**A search of crystals of two elements by maximum zone-centre phonon frequency without LO shift**

This section searches 12 crystals of two elements for one with a maximum zone-centre phonon frequency without LO shift of 86.92 cm⁻¹. A deviation of 20.00 cm⁻¹ is allowed. Each candidate is calculated separately with PBE in VASP.

The next table shows one value per candidate. It is the mean nearest-neighbour distance, taken from earlier calculations.

```
candidate           mean nearest-neighbour distance (Å)
ZnTe (P6_3mc)                                    2.6762
La3Tl (Cu3Au type)                               3.5943
ScBi (rock salt)                                 3.0165
NbMo (CsCl type)                                 2.7949
NiIr11 (P-6m2)                                   2.6993
CO2 (P4_32_12)                                   1.3797
PtS2 (Fd-3m)                                     2.4014
HgTe (wurtzite)                                  2.8814
TeO2 (P4_32_12)                                  1.9123
AgSi3 (P-6m2)                                    2.7614
TiPd (CsCl type)                                 2.7496
ZrSi3 (I4/mmm)                                   2.6909
```

The choice of candidate follows earlier results. For crystals of two elements, the maximum zone-centre phonon frequency without LO shift mostly falls as the mean nearest-neighbour distance rises.

First, AgSi3 is calculated. The result is 209.57 cm⁻¹. This result is too high. So the next candidate should have a larger mean nearest-neighbour distance. I chose ScBi, with a mean nearest-neighbour distance of 3.0165 Å. It gives 182.61 cm⁻¹. The value lies above the target. A crystal with a larger mean nearest-neighbour distance is therefore next. This is La3Tl, at 3.5943 Å. The result is 98.20 cm⁻¹. The target of 86.92 cm⁻¹ is met within the tolerance. The search over crystals took three runs.